Selecting from crystals of the NiAs type by degree of spin polarisation near the Fermi level

The target is a degree of spin polarisation near the Fermi level of 15.5 %, with a tolerance of 2.0 %, among 11 crystals of the NiAs type. Each candidate is calculated in turn with PBE in FLEUR. For the crystal structures, a prior relaxation with PBEsol was used. The mean atomic mass is already known for every candidate and is listed below.

| candidate | mean atomic mass (u) |
|---|---|
| FeSb | 88.80 |
| CrTe | 89.80 |
| CrAs | 63.46 |
| FeSi | 41.97 |
| CoAg | 83.40 |
| VSe | 64.96 |
| FeSe | 67.41 |
| FePd | 81.13 |
| CrSe | 65.48 |
| CoPd | 82.68 |
| MnSe | 66.95 |

Earlier results for crystals of the NiAs type show that those with a higher mean atomic mass mostly have a higher degree of spin polarisation near the Fermi level. This guides the choice of candidates. For CoAg, the first candidate, the result is 71.2 %. That is too high, so a crystal with a lower mean atomic mass comes next: FeSi, with 41.97 u. It gives 11.6 %. The result falls short of the target. Moving to a higher mean atomic mass, the next candidate is CrAs (63.46 u), which gives 22.9 %. Search result: no match. Based on the results so far and the rule that guided the search, the wanted crystal should have a mean atomic mass between 41.97 u and 63.46 u, but none of the untried candidates falls in that range. The closest value came from FeSi, at 11.6 %.